The search seeks, among 10 crystals of three elements, one with a minimum direct gap of 1.891 eV to within 0.100 eV, calculating each candidate in turn with PBE+D4 in the unnamed code. Earlier calculations give the following volumes per atom for the candidates.

```json
[
  {"candidate": "KLiSe", "structure": "P4/nmm", "volume per atom (Å³)": 24.1},
  {"candidate": "Zn2TeSe", "structure": "R3m", "volume per atom (Å³)": 25.4},
  {"candidate": "Cd2TeSe", "structure": "R3m", "volume per atom (Å³)": 31.5},
  {"candidate": "Al2AsP", "structure": "P-4m2", "volume per atom (Å³)": 21.4},
  {"candidate": "GaInN2", "structure": "R-3m", "volume per atom (Å³)": 11.0},
  {"candidate": "Ga2TeSe", "structure": "R3m", "volume per atom (Å³)": 26.8},
  {"candidate": "Al2TeSe", "structure": "R3m", "volume per atom (Å³)": 27.4},
  {"candidate": "AlB3N4", "structure": "Imm2", "volume per atom (Å³)": 10.2},
  {"candidate": "MgZn2O3", "structure": "P-3m1", "volume per atom (Å³)": 9.7},
  {"candidate": "Ga2AsP", "structure": "P-4m2", "volume per atom (Å³)": 21.3}
]
```

For crystals of three elements, earlier results indicate that the minimum direct gap mostly falls as the volume per atom rises: a larger volume per atom usually means a smaller minimum direct gap. This informs the selection.

1. The first candidate, Zn2TeSe, gives a minimum direct gap of 0.575 eV.
2. Since the value is too low, GaInN2 follows, with its smaller volume per atom of 11.0 Å³. The result is 0.676 eV.
3. To raise the result, MgZn2O3, with a smaller volume per atom of 9.7 Å³, is calculated next: 1.870 eV.

This crystal meets the criterion, and the search concludes after three runs.